Tuning the lattice parameter a of Al2Au (antifluorite) by pressure

At which pressure does the lattice parameter a of Al2Au (antifluorite) come to 5.8669 Å, within 0.0100 Å? Calculations with rev-vdW-DF2 in Quantum ESPRESSO 7.5 answer this. Runs are available only at the following settings: 0, 4, 8, 12 and 16 GPa.

The first calculation is done at 0 GPa and comes out at 6.0493 Å. So far the result is too high. It is known that pressure usually shortens the lattice parameters, which points the search toward 4 GPa. That run gives 5.9806 Å. From a straight line through the two latest results, the target should be reached at roughly 10.6 GPa. At 12 GPa, the nearest setting available, the result is 5.8704 Å. The result lies within the tolerance, and the search is finished.